For Mo (bcc), runs with PBEsol in the unnamed code were used to locate the strain along [111] under uniaxial stress that gives a mean nearest-neighbour distance of 2.705 Å ± 0.001 Å. Results exist for the settings 0, +1, +2 and +3 % only. Intermediate settings were not computed.

The run at +3 %, the first of the series, gives 2.695 Å. A value that is too low at the outermost setting leaves only one direction open. This was the outcome of the first run, and the search continued with +1 %, which gave 2.705 Å. This value lies within the tolerance of the target, and the search stops after two runs.